The task is to find, among 10 crystals of space group I4/mmm, one with a density of 4.8 g/cm³, give or take 0.3 g/cm³. Each candidate is calculated in turn with PBEsol in VASP. For every candidate, the mean atomic mass is already known:

```
candidate,mean atomic mass (u)
Cu3Sn,77.3
Nb4WMo3,105.4
MnCo2Ni4Pt,75.3
RbCuO,55.0
TaV4C5,44.5
P2SeO2,34.6
Pb4TeSe2S,143.3
LaYSi,85.3
PtRhIr2,170.6
Hf2Zn,140.8
```

The choice of candidates draws on a trend seen in crystals of space group I4/mmm. There, a higher mean atomic mass mostly goes with a higher density.

1. The search opens with Pb4TeSe2S. Its density is 8.2 g/cm³.
2. That is too high, so the next candidate should have a lower mean atomic mass. The choice is Nb4WMo3, whose mean atomic mass is 105.4 u. It gives 10.7 g/cm³.
3. With Nb4WMo3, the value went the wrong way. The mean atomic mass clearly does not tell the whole story. We continue. Since the value is too high, a lower mean atomic mass is looked for. TaV4C5 (44.5 u) is chosen and gives 7.9 g/cm³.
4. This is above the target. A candidate with a lower mean atomic mass should help, and P2SeO2 has one, at 34.6 u. Its result is 4.7 g/cm³.

That result is close enough to the target of 4.8 g/cm³. The search ends with this crystal.